# Matching a prescribed net spin moment per atom within films with (100) faces

Among 8 films with (100) faces, one with a net spin moment per atom of 0.5 μB within 0.1 μB is sought. Candidates are calculated one after another using PBE in SIESTA 5.4.2.

Each candidate's density of states near the Fermi level has been determined in earlier calculations. The values are as follows.

```
candidate       crystal structure                     film  DOS within 0.2 eV of the Fermi level (states/eV per atom)
BaCoCuAs2(100)              I-4m2                    4.1 Å                                                      0.680
Fe2CoNi3(100)                  C2                    8.1 Å                                                      1.015
CoNi3Pt2(100)                   –  13 Å, Pt at the surface                                                      1.402
GaCoAgO3(100)              Pmn2_1                    8.0 Å                                                      0.416
V2SO3(100)                      –    9 Å, S at the surface                                                      0.369
FeNi2(100)                 I4/mmm                    5.0 Å                                                      1.358
Mn2SiGe(100)                 P2_1                    4.6 Å                                                      0.650
TiTaO4(100)                 I-4m2                    7.9 Å                                                      0.388
```

For films with (100) faces, previous results show a larger net spin moment per atom in most cases where the density of states near the Fermi level is higher. This relation directs the search.

Calculated first, V2SO3(100) has a net spin moment per atom of 0.3 μB. As the result falls short of the target, the next candidate has a higher density of states near the Fermi level. This is GaCoAgO3(100), at 0.416 states/eV per atom, which gives 0.5 μB. This crystal is therefore the one sought, and the search ends.